Goal: find which of 11 crystals that contain tin has an effective hole mass of 0.45 mₑ, within 0.03 mₑ. Candidates are calculated one at a time with rev-vdW-DF2 in Quantum ESPRESSO. Earlier calculations have already provided the minimum direct gap of every candidate:

| candidate | structure | minimum direct gap (eV) |
|---|---|---|
| SnPbSeS | P3m1 | 0.71 |
| PtSnS4 | P3m1 | 1.40 |
| ZrHfSn2Se4S4 | P3m1 | 0.91 |
| Ge3SnO6 | R3 | 3.23 |
| PtSnS4 | P-3m1 | 1.29 |
| MgCdSn2O4 | Pm | 1.24 |
| TaSn2SbO6 | Amm2 | 1.35 |
| ZnSnSe2 | R3m | 0.82 |
| ZnSn3O4 | P4mm | 1.69 |
| BaSnO2 | Pma2 | 1.76 |
| Sn3Se2S4 | C2/m | 0.90 |

For crystals that contain tin, earlier results link a larger minimum direct gap mostly to a larger effective hole mass. The next candidate is chosen accordingly.

Ge3SnO6 comes first and gives 1.20 mₑ. This is too high, so next is a crystal with a smaller minimum direct gap: BaSnO2, with 1.76 eV. It gives 0.59 mₑ. The last two results, joined by a straight line, point to a minimum direct gap near 1.42 eV. Among those left, PtSnS4 (P3m1) at 1.40 eV is closest, and it gives 1.07 mₑ. PtSnS4 (P3m1) breaks the rule of thumb, moving the result away from the target. So minimum direct gap is not all that counts, and the search goes on. Since the value is too high, we pick SnPbSeS, whose minimum direct gap is smaller at 0.71 eV. The result is 0.21 mₑ. A straight line through the last two results meets the target at a minimum direct gap of about 0.90 eV, so we calculate Sn3Se2S4, the nearest remaining at 0.90 eV, and get 0.46 mₑ. This crystal fits the target within tolerance, so the search stops here.